### Searching crystals of two elements for a chosen density

We search among 11 crystals of two elements for one with a density of 4.589 g/cm³. A difference of 0.500 g/cm³ is allowed. Each candidate is calculated in turn with PBE in the unnamed plane-wave code.

We start from the mean atomic mass, which is known for all candidates:

```
candidate	structure	mean atomic mass (u)
GaP	P4_32_12	50
CoSn	P6/mmm	89
MgO5	F-43m	17
MgB2	R-3m	15
SrOs3	Cu3Au type	165
Sn3P4	R-3m	69
SbSe	rock salt	100
B3As	Pm-3n	27
ZnBi3	P6_3/mmc	173
CuAu	P4/mmm	130
Zr4B	P6/mmm	75
```

We choose the next candidate with a rule from earlier results. For crystals of two elements, the density is mostly higher when the mean atomic mass is higher.

Our first choice is MgB2. The calculated density is 2.286 g/cm³. This is too low. So we pick a crystal with a higher mean atomic mass: GaP, with 50 u. It gives 4.072 g/cm³. A linear estimate through the two most recent results gives a mean atomic mass of about 60 u. Of the candidates still available, Sn3P4 lies nearest at 69 u, and its result is 4.476 g/cm³. With this crystal the search is complete.